A search among crystals of space group P3m1 that contain sulfur for a chosen band gap

I sought, among 11 crystals of space group P3m1 that contain sulfur, a crystal with a band gap of 1.203 eV within 0.100 eV. The band gap was computed with PBEsol in FLEUR, one candidate at a time. I did not relax the structures with the method used for the properties but beforehand, with PBE. The following table shows the mean atomic mass for each candidate, known in advance.

| candidate | mean atomic mass (u) |
|---|---|
| CdPbS2 | 95.9 |
| Zn2CdS3 | 56.6 |
| Zn2CdHgS4 | 71.5 |
| Hg2SeS | 128.1 |
| Zn2Cd2SeS3 | 66.3 |
| Zn2Cd2TeS3 | 72.4 |
| Mg2SeS | 39.9 |
| MgCdSeS | 61.9 |
| ZnHgS2 | 82.5 |
| ZnBeS2 | 34.6 |
| Ta2CuAgS4 | 82.7 |

For crystals of space group P3m1 that contain sulfur, previous results indicate that the band gap is mostly smaller when the mean atomic mass is higher. This tells me which candidate to take next.

A first calculation, for ZnBeS2, gives 2.970 eV.

Since the value exceeds the target, the next candidate should have a higher mean atomic mass. I chose ZnHgS2 (82.5 u) and obtained 0.265 eV.

The straight line through the previous two points meets the target at a mean atomic mass near 65.9 u. I chose Zn2Cd2SeS3, at 66.3 u, as the nearest remaining candidate and found 0.965 eV.

On a linear estimate, the target corresponds to a mean atomic mass of about 60.8 u. Among the candidates not yet tried, MgCdSeS is closest with 61.9 u. Its result is 1.083 eV.

Since the value falls short of the target, the next candidate should have a lower mean atomic mass. I chose Zn2CdS3 (56.6 u) and obtained 1.270 eV.

The search is over: this is the crystal that meets the target of 1.203 eV.